Finding the thickness of a film with (111) faces at which W (Pm-3n) reaches a target density of states near the Fermi level

At which thickness of a film with (111) faces does the density of states near the Fermi level of W (Pm-3n) reach 0.88 states/eV per atom, within 0.03 states/eV per atom? Calculations with PBE in VASP 6.6.1 are used to find it. All calculations start from structures previously relaxed with PBEsol. No settings other than 4, 5.5, 6.9 and 8.4 Å can be run.

The first run, at 5.5 Å, gives 1.07 states/eV per atom.

This is above the target. One run does not show which way to go, so a second run is made at 6.9 Å. It gives 1.01 states/eV per atom.

The direction was right, but the step was too short. Continuing to 8.4 Å gives 0.90 states/eV per atom.

This is within the tolerance, and the search ends after three runs.